At which pressure does the lattice parameter a of WMo3N4 (P6_3mc) reach 5.644 Å, within 0.002 Å? PBEsol calculations in the unnamed code answer this. You can run the calculation at 0, 2.5, 5 and 7.5 GPa, but at no other setting.

We start at 0 GPa and obtain 5.673 Å. The current result is too high. Because pressure usually shortens the lattice parameters, the step goes to 5 GPa. It gives 5.644 Å. That meets the target 5.644 Å within the tolerance. Search complete after two runs.